**Finding the pressure that gives VMoS4 (P-6m2) the wanted volume per atom**

Using VASP with rev-vdW-DF2, I looked for the pressure at which the volume per atom of VMoS4 (P-6m2) came to 17.071 Å³, allowing a deviation of 0.030 Å³. The calculations could only be run at 0, 0.5, 1, 1.5 and 2 GPa.

Starting at 0 GPa, I got 17.446 Å³. With the result too high, I used the fact that pressure lowers the volume per atom to pick the side of the next step. 0.5 GPa gave 17.252 Å³. Drawing a straight line through the last two results put the target at roughly 0.97 GPa, so I ran the closest available setting, 1 GPa. It gave 17.083 Å³. That was within the tolerance of the target, so the search stopped there.

Below is the full list of runs, in the same order as they were made.

| pressure (GPa) | volume per atom (Å³) |
|---|---|
| 0 | 17.446 |
| 0.5 | 17.252 |
| 1 | 17.083 |